We want the share of S replaced by Se at which Cd4TeS3 (Pmm2) has a lattice parameter a of 4.363 Å, with a tolerance of 0.007 Å. Each run is a PBE calculation in VASP 6.6.1. The available settings are 0, 33.3, 66.7 and 100 %. Values between them cannot be run.

We start at 100 %. The result is 4.464 Å. The result of the first run, made at the edge of the range of settings, was above the target. This leaves settings on one side only. Of these, 33.3 % is run next, with the result 4.363 Å. This lies within the tolerance around the target, and the search is complete after two runs.